## Finding the share of Se replaced by S that gives GeSnTeSe (R3m) a chosen lattice parameter b

For GeSnTeSe (R3m), we search for the share of Se replaced by S that brings the lattice parameter b to 4.156 Å, accepting any result within 0.004 Å. All runs use LDA in SIESTA. Runs are available at 0, 33.3, 66.7 and 100 % and at no other settings.

We begin at 100 % and obtain 4.111 Å.

With the starting setting at the edge of what is available and its result below the target, the search can only proceed in one direction. It moves to 33.3 %, where the calculation returns 4.158 Å.

That is within the tolerance, and the search stops here, after two runs in total.